The task was to set the biaxial strain in the (0001) plane so that MgSnO3 (R3m) had a maximum zone-centre phonon frequency without LO shift of 624.5 cm⁻¹, within 7.0 cm⁻¹. Calculations with rev-vdW-DF2 in VASP answered it. Runs were possible only at -2, -1, 0, +1 and +2 %.

A first run at 0 % came out at 692.9 cm⁻¹. That was too high. One run did not show which way to go, so we tried -2 %. It gave 764.0 cm⁻¹. From the last two runs, a straight line gave about +1.9 %. We took +2 %, the closest available. It gave 627.8 cm⁻¹. The result was close enough to the target of 624.5 cm⁻¹. The search ended after three runs.